The biaxial strain in the (0001) plane at which the minimum direct gap of Al4In4Sb3AsP4 (R3m) reaches 0.823 eV, within 0.005 eV, was sought by calculations at the HSE06@PBE level with GPAW. The calculations were based on structures relaxed in advance with PBE. Only the settings -1, -0.5, 0, +0.5 and +1 % can be used for the runs.

Initially, 0 % was used, and 0.792 eV was obtained. With the value below the target and only one run available, a second point was required. At +1 %, 0.727 eV was obtained. A linear estimate from the two most recent runs gives about -0.48 %. Since -0.5 % is the nearest available setting, it was used. The result was 0.813 eV.

The previous change proved too small. Proceeding in the same direction, a run at -1 % was carried out and yielded 0.826 eV. The tolerance is met, and the search is concluded with four runs in total. By interpolation between the runs, exactly 0.823 eV would be reached at about -0.885 %.